Finding a target density of states near the Fermi level for HfNi (Cmcm) by varying the thickness of a film with (001) faces

Using PBEsol in VASP 6.6.1, we calculate the density of states near the Fermi level of HfNi (Cmcm) at several settings of the thickness of a film with (001) faces, looking for the one that gives 0.769 states/eV per atom within 0.004 states/eV per atom. Runs are available at 6, 8, 10 and 12 Å and at no other settings.

The first run, at 8 Å, gives 0.831 states/eV per atom. The value is above the target, but a single run does not show the direction. A second run at 10 Å gives 0.778 states/eV per atom. We moved in the right direction, just not far enough. At 12 Å we get 0.768 states/eV per atom. This is within the tolerance of the target, so the search ends here after three runs.

For reference, here are all the runs from this section, in the order they were carried out.

```
thickness (Å)  DOS within 0.2 eV of the Fermi level (states/eV per atom)
8                                                                  0.831
10                                                                 0.778
12                                                                 0.768
```